Target: a lattice parameter c of 7.2231 Å for Na2LiS3 (Amm2), give or take 0.0200 Å. The setting to find is the pressure. Calculations are done with PBE in GPAW 26.7.0. The available settings are 0, 1.5, 3 and 4.5 GPa. There are no runs at any other setting.

The first calculation, at 0 GPa, yields 7.4589 Å.
We know that pressure usually shortens the lattice parameters. With the current value too high, that points to 1.5 GPa, and the run there gives 7.3273 Å.
A straight line through the last two runs reaches the target at about 2.7 GPa. The nearest available setting is 3 GPa, which gives 7.2227 Å.
That meets the target of 7.2231 Å within the tolerance, which ends the search.